At which biaxial strain in the (0001) plane does VAlO3 (R-3) reach a mean nearest-neighbour distance of 1.855 Å, within 0.002 Å? This is answered with PBEsol calculations in VASP 6.6.1. Only the settings -4.5, -3, -1.5 and 0 % are available for calculation.

At 0 %, the first run yields 1.880 Å.

The last result was too high. The relevant physical fact is that stretching a crystal usually moves its atoms apart. Accordingly, -3 % was chosen next. This run gave 1.855 Å. The target is met within the tolerance. The search ends with this run.